## Tuning of MgO (rock salt) toward a target uniaxial stress by means of the strain along [110] under uniaxial stress

Runs at different values of the strain along [110] under uniaxial stress were performed with PBE in VASP 6.6.1 in order to bring the uniaxial stress of MgO (rock salt) to 4.3 GPa, within 0.4 GPa. The settings accessible to the calculations are restricted to -1.5, -0.75, +0.75 and +1.5 %.

The first calculation, at −1.5 %, gives −4.7 GPa.
The last value was found to be too low. This points to the side of −0.75 %, because more stretching needs more tensile stress, and a value of −2.3 GPa was obtained with that setting.
A straight line through the last two results reaches the target at about +1.31 %. The nearest available setting, +1.5 %, gives 4.2 GPa.
This result meets the target within the tolerance. The search was accordingly concluded, three runs having been made in all.